Choosing the biaxial strain in the (11-20) plane at which Al3Pd2 (P-3m1) attains a required density

This section looks for the biaxial strain in the (11-20) plane at which the density of Al3Pd2 (P-3m1) comes to 6.17 g/cm³ (to within 0.02 g/cm³). The calculations use PBEsol in VASP. Calculations can be run only at the following settings: -3, -1.5, 0, +1.5 and +3 %.

Starting at +1.5 %, we obtain 6.08 g/cm³.

The value so far is too low. Since stretching a crystal usually lowers its density, the next setting to try is −1.5 %, which gives 6.30 g/cm³.

A linear estimate from the last two runs puts the target at roughly +0.3 %. We therefore run at 0 %, the closest available setting, and obtain 6.18 g/cm³.

This is within the tolerance of the target, and the search is complete.